The question is at which pressure the lattice parameter b of TaWMo2Si4Ge4 (Imm2) reaches 9.253 Å, within 0.010 Å. I answered it with PBE calculations in CP2K. Runs are restricted to the following settings: 0, 5, 10 and 20 GPa.

At 0 GPa, the first calculation gives 9.344 Å.

So far the value is too high. The next setting follows from the fact that pressure usually shortens the lattice parameters, which points to 5 GPa. Its result is 9.257 Å.

That meets the target within the tolerance, and the search ends there.